**Biaxial strain in the (001) plane as a control on the volume per atom of NiAuSn8 (C222)**

At which biaxial strain in the (001) plane does the volume per atom of NiAuSn8 (C222) come to 22.5 Å³, within 0.1 Å³? We answer this with LDA calculations in the unnamed code. Runs are available at -2, -1, 0, +1 and +2 % and at no other setting.

A first calculation at 0 % gives 22.9 Å³. With the value too high, the study turns to the side that the physics favours, because stretching a crystal usually gives it more volume. It runs −2 % and obtains 22.2 Å³. A straight line through the last two runs reaches the target at about −1.1 %. The nearest available setting, −1 %, gives 22.5 Å³. The result lies within the tolerance, which ends the search after three runs.

The next table gives each run from the description above in its original order.

```
strain (%)	volume per atom (Å³)
0	22.9
-2	22.2
-1	22.5
```